How the lattice parameter a of BaSrTi2O6 (Pmm2) responds to pressure

We seek the pressure for which the lattice parameter a of BaSrTi2O6 (Pmm2) equals 3.8756 Å within 0.0030 Å. The calculations are done with PBEsol using VASP. Runs were possible only at the settings 0, 3, 6 and 9 GPa.

A first calculation at 0 GPa returns 3.9280 Å. The result so far is too high. It is known that pressure usually shortens the lattice parameters. The next run therefore uses 3 GPa. It gives 3.9113 Å. The last two runs suggest, on a straight line, a setting of about 9.4 GPa. The closest available choice is 9 GPa, which gives 3.8766 Å. The result falls within the tolerance. In total, the search took three runs.